# Target transverse strain of Co7Pd3 (P3m1) and the corresponding strain along [1-100] under uniaxial stress

For Co7Pd3 (P3m1), the strain along [1-100] under uniaxial stress that brings the transverse strain to 0.335 % within 0.030 % was sought through calculations with PBE in VASP 6.6.1. No settings other than -1, -0.5, +0.5 and +1 % can be used in the calculations.

The search was begun at +0.5 %, where -0.155 % was obtained. The result up to this point was too low. This, together with the fact that a crystal that is stretched in one direction usually shrinks across it, led to -1 % being calculated next, and 0.317 % was obtained. The target of 0.335 % was thus met within the tolerance, and no further runs were made.